The density of states near the Fermi level of crystals that contain cobalt and the search for a prescribed value

The aim is to identify, among 12 crystals that contain cobalt, one with a density of states near the Fermi level of 0.9 states/eV per atom within 0.1 states/eV per atom. The candidates are calculated one after the other with r2SCAN in the unnamed code. The geometries had been obtained in advance by relaxation with PBE.

The mean atomic mass of each candidate is already known and is listed in the table below.

<table>
<tr><th>candidate</th><th>mean atomic mass (u)</th></tr>
<tr><td>Al6Co (C2/m)</td><td>31.5</td></tr>
<tr><td>Co3RuSi3Ge (R3)</td><td>54.3</td></tr>
<tr><td>CoNi2Ru (C2/m)</td><td>69.3</td></tr>
<tr><td>Fe2CoNi5 (Pmmm)</td><td>58.0</td></tr>
<tr><td>Al2CoRu (P4/mmm)</td><td>53.5</td></tr>
<tr><td>Co3Ge2 (P-6m2)</td><td>64.4</td></tr>
<tr><td>MnFe2Co (P2/m)</td><td>56.4</td></tr>
<tr><td>CoCu3 (Fm-3m)</td><td>62.4</td></tr>
<tr><td>Co3Cu2Pt3 (R3m)</td><td>111.1</td></tr>
<tr><td>Fe2CoNi (Imm2)</td><td>57.3</td></tr>
<tr><td>Zr2VCoH6 (Amm2)</td><td>29.8</td></tr>
<tr><td>Co2PtSi6 (Immm)</td><td>53.5</td></tr>
</table>

Among crystals that contain cobalt, earlier results indicate that the density of states near the Fermi level is mostly higher where the mean atomic mass is higher. The candidates are selected with this in mind.

For the first candidate, CoNi2Ru, the calculation gives 1.1 states/eV per atom. A crystal with a lower mean atomic mass is needed because the last value is too high. The choice falls on Al2CoRu (mean atomic mass 53.5 u), which gives 0.5 states/eV per atom. If the last two results are joined by a straight line, the target corresponds to a mean atomic mass of about 64.0 u. Among the remaining crystals, Co3Ge2, at 64.4 u, lies nearest. It yields 0.9 states/eV per atom. The target of 0.9 states/eV per atom is met within the tolerance, and the search among the crystals ends here.